### Finding the biaxial strain in the (001) plane at which GaInP2 (P-4m2) reaches a target band gap

At which biaxial strain in the (001) plane does GaInP2 (P-4m2) attain a band gap of 1.43 eV within 0.01 eV? I address this question with HSE06@PBE in GPAW. For the crystal structures, I relied on a prior relaxation performed with PBE. Only the settings -2, -1, 0, +1 and +2 % could be computed, so the answer has to be chosen from among them.

My first run, at 0 %, gives 1.48 eV. Since the result is too high and one run does not indicate the direction, I add a run at +2 %, which gives 1.34 eV. Drawing a straight line through the two most recent results, I place the target at about +0.7 %. The calculation at +1 %, the closest setting available, yields 1.43 eV. This is close enough to 1.43 eV to meet the tolerance, and I stopped there.